The maximum zone-centre phonon frequency without LO shift of crystals of space group Cm: a search for a target value

Among 11 crystals of space group Cm, which one has a maximum zone-centre phonon frequency without LO shift of 860.0 cm⁻¹, within 20.0 cm⁻¹? To answer this, we calculate the maximum zone-centre phonon frequency without LO shift with PBEsol in the unnamed code, one candidate after another.

Each candidate's mean nearest-neighbour distance is available from earlier calculations. These values appear in the table that follows.

| candidate | mean nearest-neighbour distance (Å) |
|---|---|
| Ni3Sn3Bi | 2.59 |
| ZrHfGe2O8 | 1.87 |
| ZnCdHg4S6 | 2.44 |
| AlGaIn2P4 | 2.40 |
| Li2MgSiSe3S | 2.30 |
| ZnCdHg4Se6 | 2.56 |
| Ga6SbAsP4 | 2.38 |
| Ga3BP3N | 1.98 |
| BaZr2PbO6 | 2.15 |
| CdCu2SnSe3S | 2.37 |
| TaNbSb2 | 2.77 |

Earlier results for crystals of space group Cm show a pattern. Those with a larger mean nearest-neighbour distance mostly have a lower maximum zone-centre phonon frequency without LO shift. This guides the choice of candidates.

A first calculation, for Ni3Sn3Bi, gives a maximum zone-centre phonon frequency without LO shift of 233.5 cm⁻¹. The value is too low. A smaller mean nearest-neighbour distance is called for, so ZrHfGe2O8 comes next (1.87 Å). The result is 873.8 cm⁻¹. With this result the target is met. The search ends here.